## Which of the films with (010) faces that contain arsenic has the band gap we need

I looked for one of 13 films with (010) faces that contain arsenic with a band gap of 0.86 eV within 0.07 eV, calculating the candidates one by one with PBE in VASP. The candidates' mean nearest-neighbour distances, from calculations done earlier, are set out in this table:

```
candidate,crystal structure,film,mean nearest-neighbour distance (Å)
Al6As5P(010),Cm,18.1 Å,2.4334
Al3As2P(010),Imm2,12.0 Å,2.4078
In3AsPN(010),Cm,4.0 Å,2.2551
AlGa3AsP3(010),Cm,3.9 Å,2.3249
In3SbAsP(010),Imm2,8.9 Å,2.6509
TiAlAs(010),Fdd2,11.1 Å,2.6243
As2Te2S(010),C2/m,5.8 Å,2.4563
Al4AsP3(010),Cm,9.8 Å,2.3681
AlGa2As2P(010),Imm2,4.0 Å,2.3696
Al2InSb2As(010),Cm,6.6 Å,2.5841
AlGa2As2N(010),Imm2,3.8 Å,2.1561
Na4VSbAs4(010),I222,10.5 Å,2.6423
GaIn2SbAs2(010),Imm2,6.5 Å,2.6024
```

I chose candidates with one trend in mind: in earlier results for films with (010) faces that contain arsenic, those with a larger mean nearest-neighbour distance tend to have a smaller band gap.

1. I started with In3AsPN(010), which came out at 1.53 eV.
2. Since the result is above the target, I picked Al3As2P(010), whose mean nearest-neighbour distance is larger, at 2.4078 Å. It came out at 1.09 eV.
3. Drawing a straight line through the two latest results gives about 2.4876 Å for the mean nearest-neighbour distance. As2Te2S(010), at 2.4563 Å, is the nearest of the remaining crystals, and its result was 0.00 eV.
4. A linear estimate from the last two points suggests a mean nearest-neighbour distance of roughly 2.4180 Å. The closest remaining candidate is Al6As5P(010) at 2.4334 Å, which gave 0.99 eV.

No luck, I'm sorry to say. The search is done, and whilst the results and the guiding rule suggest a mean nearest-neighbour distance somewhere from 2.4334 Å to 2.4563 Å, there isn't an untried candidate within those bounds. Of everything tested, Al6As5P(010) came nearest, at 0.99 eV.